We sought the strain along [100] under uniaxial stress at which the uniaxial stress of W3MoO12 (I4mm) reaches −5.58 GPa within 1.00 GPa, using PBEsol calculations in GPAW 26.7.0. Calculations are available only at the following settings: -2.4, -1.2, +1.2 and +2.4 %.

The first run, at +1.2 %, gives 5.59 GPa. Because more stretching needs more tensile stress, a value that is too high indicates on which side the target lies. The next run was therefore made at −2.4 % and yielded −11.55 GPa. A straight line through the last two runs reaches the target at about −1.1 %. The nearest available setting, −1.2 %, gives −5.78 GPa. With the target of −5.58 GPa reproduced within the tolerance, the search is complete.